Locating the biaxial strain in the (001) plane at which PdPb2 (I4/mcm) reaches a set in-plane stress

We search for the biaxial strain in the (001) plane that brings the in-plane stress of PdPb2 (I4/mcm) to 0.6 GPa, allowing 0.1 GPa, using r2SCAN in VASP. The available runs cover -1, -0.5, +0.5 and +1 % and no other settings.

The search begins at -0.5 %, which gives -0.6 GPa. The current result is too low, and more stretching needs more tensile stress. The search accordingly continues with +1 % and obtains 1.1 GPa. The straight line through the last two results meets the target at roughly +0.56 %. Running at the nearest setting, +0.5 %, gives 0.5 GPa. That meets the target of 0.6 GPa within the tolerance. The search ends after three runs.

Table of runs to date, in the order performed:

```
strain (%)	in-plane stress (GPa)
-0.5	-0.6
1	1.1
0.5	0.5
```